This section describes a search for the strain along [100] under uniaxial stress that brings the transverse strain of Cd2Ge2AsP3 (C2) to 0.633 %, with a tolerance of 0.060 %. All runs use r2SCAN in the unnamed plane-wave code. Runs are possible at the following settings only: -2, -1, +1 and +2 %.

At +2 %, a value of -0.586 % is obtained in the first run. The value obtained so far is too low. Since a crystal that is stretched in one direction usually shrinks across it, the next run is made with -1 %, which gives 0.305 %.

A linear estimate places the target at about -2.1 %. Since -2 % is the nearest setting available, the next run is made there, with a result of 0.619 %. This is within the tolerance around the target of 0.633 %, and the search is ended after three runs.